Selecting from point defects in crystals that contain molybdenum by change in volume per atom

This section identifies which of 14 point defects in crystals that contain molybdenum has a change in volume per atom of 1.224 %, within 0.100 %. We calculated candidates one by one with PET-OMat-S+D3(BJ) in UPET. Earlier calculations give the distance to the site's neighbours of every candidate. These values are listed below.

```json
[
  {"candidate": "Mo4TeSeS6", "crystal structure": "Pm", "defect": "Br-doped, cell of 24 atoms", "mean distance to neighbours (Å)": 2.609},
  {"candidate": "Mo4TeSe5S2", "crystal structure": "P3m1", "defect": "6.67% Cl", "mean distance to neighbours (Å)": 2.507},
  {"candidate": "W3MoS8", "crystal structure": "Pmm2", "defect": "Se-doped, cell of 24 atoms", "mean distance to neighbours (Å)": 2.524},
  {"candidate": "WMoTe2S2", "crystal structure": "P-6m2", "defect": "Ta-doped, cell of 24 atoms", "mean distance to neighbours (Å)": 2.468},
  {"candidate": "Mo4SeS7", "crystal structure": "P3m1", "defect": "3.57% N", "mean distance to neighbours (Å)": 2.018},
  {"candidate": "Mo2SeS3", "crystal structure": "Pmm2", "defect": "Sb-doped, cell of 24 atoms", "mean distance to neighbours (Å)": 2.749},
  {"candidate": "WMoSeS3", "crystal structure": "P3m1", "defect": "3.7% Bi", "mean distance to neighbours (Å)": 2.820},
  {"candidate": "WMo3Se4S4", "crystal structure": "P3m1", "defect": "Sb-doped, cell of 36 atoms", "mean distance to neighbours (Å)": 2.739},
  {"candidate": "Rb2AgMoCl6", "crystal structure": "Fm-3m", "defect": "Se-doped, cell of 30 atoms", "mean distance to neighbours (Å)": 2.485},
  {"candidate": "W2Mo2TeS7", "crystal structure": "P3m1", "defect": "As-doped, cell of 36 atoms", "mean distance to neighbours (Å)": 2.569},
  {"candidate": "WMoSe3S", "crystal structure": "Cm", "defect": "Sb-doped, cell of 24 atoms", "mean distance to neighbours (Å)": 2.747},
  {"candidate": "W3MoSe6S2", "crystal structure": "P3m1", "defect": "I-doped, cell of 36 atoms", "mean distance to neighbours (Å)": 2.755},
  {"candidate": "Mo2TeSe3", "crystal structure": "P3m1", "defect": "Bi-doped, cell of 24 atoms", "mean distance to neighbours (Å)": 2.805},
  {"candidate": "WMoSe4", "crystal structure": "P-3m1", "defect": "P-doped, cell of 36 atoms", "mean distance to neighbours (Å)": 2.443}
]
```

Earlier results for point defects in crystals that contain molybdenum show that those with a larger distance to the site's neighbours mostly have a larger change in volume per atom. We used this to guide the choice. For Ta-doped WMoTe2S2, the first candidate, the change in volume per atom is 0.437 %. To raise the result, we chose Br-doped Mo4TeSeS6, whose distance to the site's neighbours is larger (2.609 Å). This gives 1.246 %. Br-doped Mo4TeSeS6 meets the target with 1.246 %, after two runs.